# Dependence of the band gap of CaGaGeH (P3m1) on share of Ca replaced by Sr

At what share of Ca replaced by Sr does the band gap of CaGaGeH (P3m1) reach 0.964 eV within 0.004 eV? Runs with HSE06@PBE in GPAW 26.7.0 settle this. Structural relaxation preceded these calculations and used PBEsol. Calculations are available only at 0, 33.3, 66.7 and 100 %, so the answer must be chosen from these settings.

A first calculation at 0 % yields 0.910 eV. A value below the target at the extreme first setting leaves only the settings on one side. Of these, 33.3 % comes next and yields 0.935 eV. A linear estimate places the target at about 72 %. At 66.7 %, the nearest available setting, the result is 0.963 eV. The target of 0.964 eV is thereby reached within the tolerance, after three runs in total.

A complete list of the runs, in the order they were made, appears in the table below.

| share replaced (%) | band gap (eV) |
|---|---|
| 0 | 0.910 |
| 33.3 | 0.935 |
| 66.7 | 0.963 |